The maximum zone-centre phonon frequency without LO shift across crystals of the CsCl type: a search for one value

Our goal is a maximum zone-centre phonon frequency without LO shift of 138 cm⁻¹, within 9 cm⁻¹, among 11 crystals of the CsCl type. We compute the maximum zone-centre phonon frequency without LO shift of one candidate after another with r2SCAN in the unnamed plane-wave code. Earlier calculations give the bulk modulus of each candidate:

| candidate | bulk modulus (GPa) |
|---|---|
| AlCo | 199 |
| ZnCu | 135 |
| MgAg | 70 |
| TiRu | 230 |
| LuHg | 81 |
| ThAs | 101 |
| YMg | 44 |
| NbV | 179 |
| YCu | 75 |
| LaAg | 55 |
| AlNi | 177 |

For crystals of the CsCl type, earlier results link a higher bulk modulus to a higher maximum zone-centre phonon frequency without LO shift in most cases. We let this steer the search.

We start with TiRu, whose maximum zone-centre phonon frequency without LO shift comes out at 228 cm⁻¹. Too high. A lower bulk modulus should help, so we try NbV (179 GPa) and get 239 cm⁻¹. The value for NbV departs from the target, against expectation. We keep in mind that the bulk modulus is only a guide, and go on. Since the value lies above the target, we move to a lower bulk modulus and take ThAs, at 101 GPa. It yields 133 cm⁻¹. So this is the crystal we want. The search takes three runs in total.